Ta3Al2W3 (R32): setting the formation energy by changing the share of Ta replaced by Nb

For Ta3Al2W3 (R32), the share of Ta replaced by Nb is changed until the formation energy is -0.114 eV/atom, within 0.001 eV/atom. All runs are done with PBEsol in VASP 6.6.1. Only the values 0, 33.3, 66.7 and 100 % can be sampled in the calculations.

The starting point is 100 %. It gives -0.124 eV/atom. Run one used the outermost setting, and the value came out too low. The remaining settings are all on one side. The search moved to 66.7 %. This run gave -0.119 eV/atom. A straight line through the last two runs reaches the target at about 33 %. The nearest available setting is 33.3 %, which gives -0.114 eV/atom. This is within the tolerance of the target. The search ends here.